# Reaching a chosen lattice parameter a in ZnBeGe2N4 (I-4) by adjusting pressure

We want to find the pressure at which ZnBeGe2N4 (I-4) attains a lattice parameter a of 4.358 Å, to within 0.002 Å. This is done with a series of calculations using PET-OMat-S in UPET. The calculations, however, can only be carried out at 0, 1.5, 3 and 4.5 GPa, and at no other settings.

At 0 GPa, the initial run gives a value of 4.395 Å.

The result up to this point is too high. It is known that pressure usually shortens the lattice parameters, so the setting has to be shifted accordingly, and with 1.5 GPa the calculation gives 4.382 Å.

A linear estimate from the last two runs places the target at roughly 4.3 GPa, so the next run is at the nearest available setting, 4.5 GPa. It gives 4.357 Å.

This lies within the tolerance of the target, so the search ends here.